# Finding the thickness of a film with (11-20) faces that gives InCdSbS (R3m) the right mean nearest-neighbour distance

The question is which thickness of a film with (11-20) faces gives InCdSbS (R3m) a mean nearest-neighbour distance of 2.5523 Å, within a tolerance of 0.0020 Å. Each step is a calculation with PBEsol, carried out in the unnamed code. Runs are available at 4.4, 6.6, 8.8 and 11 Å and at no other settings.

The first run, at 8.8 Å, gives 2.5790 Å. That is too high, but a single run does not reveal which way to go, so a second run follows at 6.6 Å. It gives 2.5789 Å.

Heading the right way but not yet far enough, the search pushes on to 4.4 Å, where the result is 2.5511 Å. With that, the target of 2.5523 Å is met within the tolerance, and three runs turned out to be enough.

The table below lists every run described above, in the order in which it was carried out.

| thickness (Å) | mean nearest-neighbour distance (Å) |
|---|---|
| 8.8 | 2.5790 |
| 6.6 | 2.5789 |
| 4.4 | 2.5511 |